# Finding the biaxial strain in the (001) plane that gives ZrO2 (P4_2/nmc) a chosen minimum optical phonon frequency

This section searches for the biaxial strain in the (001) plane that gives ZrO2 (P4_2/nmc) a minimum optical phonon frequency of 128 cm⁻¹, within 1 cm⁻¹, using PBEsol in VASP. The workflow can run calculations only at -1.5, -1, -0.5 and 0 %.

At 0 %, the first calculation gives 118 cm⁻¹. With the first result too low and the first setting already at the edge of the range, there is only one direction left to search. Running −1 % next gives 137 cm⁻¹. A straight line through the last two runs reaches the target at about −0.53 %. The nearest setting available is −0.5 %, which gives 128 cm⁻¹. The result is within the tolerance, which ends the search.